This section follows a search for the biaxial strain in the (001) plane that brings the volume per atom of GaInS3 (C2/m) to 21.60 Å³, with a tolerance of 0.02 Å³, based on PET-OMAD-S runs in UPET. Runs are available at -0.5, 0, +0.5 and +1 % and at no other settings, which means the setting in question can only be one of these.

At 0 %, the first value obtained is 21.45 Å³. It is known that stretching a crystal usually gives it more volume. With the current value too low, this pointed the search toward +1 %, and the run there gave 21.76 Å³. A straight line through the last two runs reaches the target at about +0.48 %, so the nearest available setting, +0.5 %, is taken next and gives 21.60 Å³. This lies within the tolerance, so the search ends here after three runs.